For NiSi (Pmmn), I look for the strain along [001] under uniaxial stress that brings the mean nearest-neighbour distance to 2.3142 Å, with a tolerance of 0.0080 Å. Each run is a PBEsol calculation in VASP. I can only run the calculation at the following settings: -4.5, -3, -1.5 and 0 %.

A run at 0 % comes first, and it yields 2.3318 Å. My result is too high at this point. Since stretching a crystal usually moves its atoms apart, the next setting should be -3 %. It gives 2.2566 Å. Since the results at -3 % and 0 % fall on either side of the target, I go to -1.5 %, between the two, and obtain 2.2939 Å. Between the neighbouring settings -1.5 % and 0 % the result passes 2.3142 Å, but neither of them comes within the tolerance. Of the two, 0 % is closer, giving 2.3318 Å. If I draw a straight line between them, it meets the target at roughly -0.7 %.